# Target formation energy within a set of crystals of four elements

This report tracks a search among 10 crystals of four elements for a formation energy of -0.51 eV/atom within 0.10 eV/atom, using LDA in GPAW, one candidate per run. Known volume per atom of the candidates, from earlier calculations:

| candidate | structure | volume per atom (Å³) |
|---|---|---|
| AlGa2InP4 | P3m1 | 21.166 |
| Sn2Pb2SeS3 | Fmm2 | 24.709 |
| MgZn3Cd2O6 | P3m1 | 12.554 |
| LaYGa2O6 | I-42m | 11.135 |
| GaBiSeO6 | P312 | 11.804 |
| SrCaTi2O6 | I-42m | 11.125 |
| GaBiTeO6 | P312 | 12.514 |
| LuTaSi2O8 | I-4m2 | 10.589 |
| SnPbSeS | C2 | 25.442 |
| SnPbTeSe | P4/mmm | 29.045 |

Earlier results show that for crystals of four elements the volume per atom and the formation energy mostly rise together: a larger volume per atom, a higher formation energy. The choice follows this rule.

1. The first candidate is LaYGa2O6, with a formation energy of -3.01 eV/atom.
2. Below target. The next candidate, SnPbSeS, has a larger volume per atom of 25.442 Å³ and gives -0.51 eV/atom.

With the target, -0.51 eV/atom, met, this is the crystal sought. The search ends after two runs.